### Finding the biaxial strain in its plane that gives WSeS (single layer) a chosen mean nearest-neighbour distance

Using PBEsol in GPAW, we look for the biaxial strain in its plane that brings the mean nearest-neighbour distance of WSeS (single layer) to 2.437 Å, within 0.001 Å. You may choose only among -2, -1, 0, +1 and +2 %, since no other settings can be run.

We start at 0 %. This gives 2.443 Å. We know that stretching a crystal usually moves its atoms apart. With the current value too high, this points to -2 % as the next setting, which gives 2.431 Å.

The last two runs define a straight line, which crosses the target at about -1.0 %. At -1 %, the nearest available setting, the result is 2.437 Å. This is within the tolerance, so the search ends after three runs.